Calculations with PBEsol in GPAW were used to find the strain along [11-20] under uniaxial stress giving Mn5Si3 (P6_3/mcm) a density of 6.819 g/cm³, within 0.005 g/cm³. Runs were possible only at the following settings: -1, 0, +1 and +2 %.

The first run, at +2 %, gave 6.721 g/cm³. With the value so far too low, the search moved to the side indicated by the physics, because stretching a crystal usually lowers its density. The run at 0 % gave 6.789 g/cm³. From the last two runs, a linear estimate pointed to about -0.9 %. At -1 %, the nearest setting available, the result was 6.822 g/cm³. The result fell within the tolerance, and no further runs were needed.